The biaxial strain in the (10-10) plane is sought at which ScB2 (P6/mmm) has a phonon-limited resistivity at 300 K of 9.0 μΩ cm (tolerance 0.1 μΩ cm). Runs are done with r2SCAN in the unnamed code. Only -1.6, -0.8, 0, +0.8 and +1.6 % are available as settings for the runs.

The initial calculation is made at +0.8 % and returns 9.2 μΩ cm. The value exceeds the target. To establish which way to go, a run at +1.6 % follows. It gives 9.7 μΩ cm. Wrong direction. Going back past the earlier setting to 0 % gives 8.7 μΩ cm. No available setting meets the target. Settings 0 % and +0.8 % are adjacent and bracket 9.0 μΩ cm, yet both miss it by more than the tolerance. Closest result: +0.8 %, with 9.2 μΩ cm. A straight line between the two results crosses the target near +0.48 %.